The question is which of 9 crystals of space group P3m1 comes within 20 cm⁻¹ of a maximum zone-centre phonon frequency without LO shift of 663 cm⁻¹. Calculations with PET-OMat-S in UPET check one candidate at a time.

From earlier calculations, the candidates have the following bulk moduli:

```
candidate    bulk modulus (GPa)
Co6Pt2SiGe3               155.6
AlSbPN                     74.2
Ti2VCN2                   265.8
In2SbP                     43.8
NiAuSnSb                   91.4
Co2RhRu                   215.9
Al3CoPt4                  170.2
HfMoCN                    286.6
TaV2SiC2                  219.4
```

For crystals of space group P3m1, earlier results link a higher bulk modulus to a higher maximum zone-centre phonon frequency without LO shift in most cases. The search uses this to pick candidates.

We start with Co2RhRu. Its maximum zone-centre phonon frequency without LO shift comes out as 272 cm⁻¹.

That is too low, so the next candidate has a higher bulk modulus: HfMoCN, at 286.6 GPa. It gives 728 cm⁻¹.

From a straight line through the last two points, the target falls at a bulk modulus of about 276.5 GPa. We take Ti2VCN2 (265.8 GPa), the nearest one left, and get 655 cm⁻¹.

This crystal is the one the search looks for, and the search ends after three runs.